## Determination of the biaxial strain in the (0001) plane at which Al2BP3 (P3m1) attains a specified band gap

At what biaxial strain in the (0001) plane does the band gap of Al2BP3 (P3m1) reach 1.096 eV, within 0.020 eV? Calculations with MS2 in GPAW are used to answer this. The crystal structures had previously been relaxed with PBEsol. Results can be obtained at -2.4, -1.6, -0.8 and 0 % and at no other setting.

A first run at 0 % gives 1.377 eV. At the extreme setting used first, the value was too high. This leaves only the settings on one side to be tried. The run at -0.8 % gives 1.249 eV. A linear estimate from the last two results places the target near -1.76 %. The closest setting that can be used is -1.6 %, which yields 1.103 eV. The result meets the target within the tolerance, and the search stops here, after three runs.